Among 14 crystals of space group P3m1 that contain tellurium, the search looks for an elastic constant C33 of 100 GPa, within 1 GPa. Each candidate is calculated in turn with PBEsol in VASP.

The table lists the mean nearest-neighbour distance of every candidate, taken from earlier calculations.

| candidate | mean nearest-neighbour distance (Å) |
|---|---|
| Cd2HgTe2S | 2.68 |
| Mg3Cd3Te5Se | 2.74 |
| MgCdTeSe | 2.64 |
| ZnCd5Te4Se2 | 2.69 |
| ZnCd2Te3 | 2.72 |
| MgZn2Te3 | 2.65 |
| Zn3HgTe2Se2 | 2.54 |
| ZnBeHgTe3 | 2.56 |
| MgCd5Te4Se2 | 2.73 |
| CaZnTeSe | 2.59 |
| Mg2HgTe2S | 2.66 |
| Mg2Cd2TeSe3 | 2.62 |
| Mg3TeSeS | 2.55 |
| Zn3CdTeS3 | 2.39 |

Earlier results for crystals of space group P3m1 that contain tellurium show that those with a larger mean nearest-neighbour distance mostly have a lower elastic constant C33. This guides the choice here.

Calculated first, Zn3CdTeS3 has an elastic constant C33 of 122 GPa. Too high. Next comes Zn3HgTe2Se2, with a larger mean nearest-neighbour distance of 2.54 Å, giving 102 GPa. Joining the last two results by a straight line points to a mean nearest-neighbour distance of about 2.56 Å. Among the rest, ZnBeHgTe3, at 2.56 Å, is closest. Its result is 100 GPa. The match to 100 GPa identifies this crystal as the one sought. Three runs were made in all.